Screening of crystals of three elements for a target band gap

Which of 10 crystals of three elements has a band gap of 2.7 eV, within 0.1 eV, is determined by calculating the band gap for one candidate at a time with PBEsol+D3(BJ) in GPAW 26.7.0. The crystal structures had been relaxed beforehand with PBEsol.

Known values of mean atomic mass for all candidates are given in the following table.

```
candidate          mean atomic mass (u)
InCuO2 (R-3m)                      52.6
GaAlSb2 (P3m1)                     85.1
BaAuBi (P6_3/mmc)                 181.1
Cu2SnS3 (Cc)                       57.0
AlGaO3 (Cm)                        28.9
Sn2SeS3 (R-3m)                     68.8
GaInSb2 (R3m)                     107.0
Cu3Ag2Se4 (P-43m)                  80.3
SrCaH4 (Pmn2_1)                    22.0
MgZnS2 (R3m)                       38.5
```

Earlier results for crystals of three elements show that those with a higher mean atomic mass mostly have a smaller band gap. For crystals of three elements, this is used to guide the choice.

1. Calculation of the first candidate, Cu2SnS3, yields 0.0 eV.
2. As the last value lies below the target, SrCaH4, with a lower mean atomic mass of 22.0 u, follows. It yields 2.7 eV.

This is the crystal that was looked for. The search is concluded after two runs.